Problem: at which biaxial strain in its plane does the mean nearest-neighbour distance of WMoSe4 (single layer) reach 2.549 Å, within 0.001 Å? Calculations with PBE in GPAW 26.7.0 answer this. Runs can be done only at 0, +1, +2 and +4 %.

At 0 %, the first run gives 2.543 Å. Known from physics: stretching a crystal usually moves its atoms apart. With the current value too low, the search moves to +2 % and obtains 2.556 Å. The straight line through the last two points meets the target near +0.9 %. Next, then, is +1 %, with 2.549 Å. Here the result meets the target of 2.549 Å within the tolerance, and the search is finished.